At which share of Co replaced by Cu does Co5IrWMo (Amm2) reach a density of 12.479 g/cm³, within 0.040 g/cm³? We determine this by PET-OMat-S calculations with UPET. Keep in mind that calculations are possible at 0, 20, 60, 80 and 100 % and at no other settings.

At 60 %, the first calculation gives 12.563 g/cm³.

The value is above the target. A single run does not show the direction, so we try 20 % next and obtain 12.928 g/cm³.

That moved away from the target, so the next run is at 100 %, on the other side. Result: 12.298 g/cm³.

From a linear estimate through the two most recent runs, the target should lie at about 77 %. The next run is at 80 %, the nearest available setting, and gives 12.354 g/cm³.

The search ends without a match. The settings 60 % and 80 % are neighbours, and the target of 12.479 g/cm³ lies between their results, but neither result is within the tolerance. The closer of the two is 60 %, with 12.563 g/cm³. A straight line between the two results reaches the target at about 68 %.

For reference, all runs are collected in the following table in the order they were carried out.

| share replaced (%) | density (g/cm³) |
|---|---|
| 60 | 12.563 |
| 20 | 12.928 |
| 100 | 12.298 |
| 80 | 12.354 |